Which of 12 crystals that contain platinum has an entropy at 298 K of 40.40 J/(K·mol of atoms), within 0.70 J/(K·mol of atoms)? The entropy at 298 K is calculated for one candidate at a time with PBEsol in VASP 6.6.1.

Earlier calculations provide the mean nearest-neighbour distance for every candidate, as given in the following table.

| candidate | structure | mean nearest-neighbour distance (Å) |
|---|---|---|
| GaPt | P2_13 | 2.59 |
| LiAl2Pt | Heusler | 2.61 |
| Al3PtRhRu | P4mm | 2.56 |
| AgPt | P4/mmm | 2.77 |
| NiPt3Si8 | Pm-3m | 2.40 |
| AuPt | P4/mmm | 2.78 |
| CuPt | R-3m | 2.64 |
| CdPt | WC type | 2.84 |
| AlPt | Pnma | 2.53 |
| ScPtSb | half-Heusler | 2.73 |
| Al2CuPt | P-6m2 | 2.57 |
| CuPt | P4/mmm | 2.63 |

Among crystals that contain platinum, a larger mean nearest-neighbour distance has in earlier results mostly gone together with a higher entropy at 298 K. The search makes use of this tendency.

1. For the first candidate, NiPt3Si8, the entropy at 298 K comes out as 26.28 J/(K·mol of atoms).
2. The last value being too low, CuPt (P4/mmm) follows, with a larger mean nearest-neighbour distance of 2.63 Å. It returns 36.71 J/(K·mol of atoms).
3. A straight line through the last two results puts the target at a mean nearest-neighbour distance of about 2.71 Å. Of the remaining candidates, ScPtSb comes closest (2.73 Å), and it gives 34.41 J/(K·mol of atoms).
4. The result for ScPtSb moved away from the target, contrary to the rule of thumb, so mean nearest-neighbour distance is not all that matters. The search continues. Since the value falls short of the target, the next candidate has a larger mean nearest-neighbour distance. This is CdPt (2.84 Å), which yields 43.18 J/(K·mol of atoms).
5. From the last two results, a straight line indicates a mean nearest-neighbour distance of roughly 2.81 Å. AuPt, whose mean nearest-neighbour distance of 2.78 Å is nearest among those left, gives 43.71 J/(K·mol of atoms).
6. AuPt does not follow the expected trend: its result lies further from the target. This shows that mean nearest-neighbour distance is not all that counts. The search continues. Since the value exceeds the target, the next candidate has a smaller mean nearest-neighbour distance. This is AgPt (2.77 Å), which yields 40.87 J/(K·mol of atoms).

With this result inside the tolerance, the crystal is identified and the search stops.